# Finding a target change in volume per atom for Ga7InSe7S (P3m1) by varying the pressure

We want to find the pressure at which Ga7InSe7S (P3m1) has a change in volume per atom of -7.3 %, allowing 0.4 % either way. Each run is a calculation with r2SCAN+D3(BJ) in VASP. Runs are available at 1.5, 3, 4.5 and 6 GPa and at no other settings.

The first run, at 4.5 GPa, gives -9.7 %. Since the value is too low and one run gives no direction, we probe at 6 GPa. This gives -11.8 %. Drawing a straight line through the last two results, we expect the target near 2.8 GPa. We run at 3 GPa, the closest setting we can use, and get -7.3 %. This lies within the tolerance, so we are done.

The runs described so far are summarised below, in the order in which they were done.

\begin{tabular}{lr}
\hline
pressure (GPa) & change in volume (\%) \\
\hline
4.5 & -9.7 \\
6 & -11.8 \\
3 & -7.3 \\
\hline
\end{tabular}